Find the biaxial strain in the (0001) plane for which the density of Ti3Pt3Si2Ge (P-62m) equals 10.180 g/cm³, within 0.005 g/cm³. The calculations use PET-OMat-S and run in UPET. The allowed settings are -1, 0, +1 and +2 %. We cannot run a calculation at any other setting.

We start at -1 %. The result is 10.322 g/cm³. We have a value that is too high. It is known that stretching a crystal usually lowers its density. This points to 0 % as the next setting. That run gives 10.248 g/cm³. A straight line through the last two runs reaches the target at about +0.9 %. The nearest setting available is +1 %. It gives 10.183 g/cm³. The target of 10.180 g/cm³ is reached within the tolerance. The search ends after three runs.